We have 11 crystals of space group I-4. We want one with a band gap of 1.191 eV, give or take 0.080 eV. Each candidate is calculated separately with SCAN in VASP 6.6.1. The crystal structures were relaxed before these calculations. This was done with another method, PBEsol.

Each candidate has a known mean atomic mass. The following table lists them.

| candidate | mean atomic mass (u) |
|---|---|
| TlGe2BiN4 | 76.8 |
| YTlGe2N4 | 61.8 |
| Mg2SiSnSb4 | 85.3 |
| Si5GeN8 | 23.2 |
| ZnIn2Se4 | 87.3 |
| Mg2SiSnAs4 | 61.9 |
| ZnAgPS4 | 47.5 |
| Mg2SiSnP4 | 39.9 |
| Mg2SiSnN4 | 31.4 |
| Al2HgTe4 | 109.3 |
| ZnGa2S4 | 47.6 |

For crystals of space group I-4, a higher mean atomic mass mostly goes with a smaller band gap. Earlier results show this. It helps us pick the next candidate. Our first choice is Mg2SiSnP4. For it we obtain 1.950 eV. This result is too high. So we pick a crystal with a higher mean atomic mass. We choose YTlGe2N4, whose mean atomic mass is 61.8 u. It gives 1.151 eV. Here we have found the crystal we were looking for. No more candidates need checking.